Finding the strain along [0001] under uniaxial stress that gives Ga5InAs6 (P3m1) a chosen volume per atom

In this part I wanted to find out at which strain along [0001] under uniaxial stress the volume per atom of Ga5InAs6 (P3m1) reaches 23.40 Å³, within 0.02 Å³. To answer this I ran calculations with PBEsol in the unnamed code. My calculations are limited to the settings -3, -2, -1 and 0 %.

At 0 %, where I began, the value came out as 23.57 Å³. The value so far was too high. Since stretching a crystal usually gives it more volume, I moved to −1 %, which gave 23.40 Å³. That is close enough to the target of 23.40 Å³, and the search ended after two runs.